### Determination of the share of Sr replaced by Ba that gives Sr2BrN (R-3m) a prescribed volume per atom

The volume per atom of Sr2BrN (R-3m) depends on the share of Sr replaced by Ba. The setting at which it reaches 25.674 Å³, within 0.300 Å³, is located here by calculations with PET-OMAD-S in UPET 0.3.1. It should be understood that results can be obtained solely at 0, 25, 50, 75 and 100 %.

A first calculation at 25 % yields 24.953 Å³.

Being too low, this value calls for a second run, since the direction of change cannot be inferred from one result. At 50 % the value is 26.370 Å³. Although the target of 25.674 Å³ is enclosed by the results for 25 % and 50 %, two neighbouring settings, both miss the tolerance. The best available setting is therefore 50 %, with 26.370 Å³. By linear interpolation, the target would be reached at about 38 %.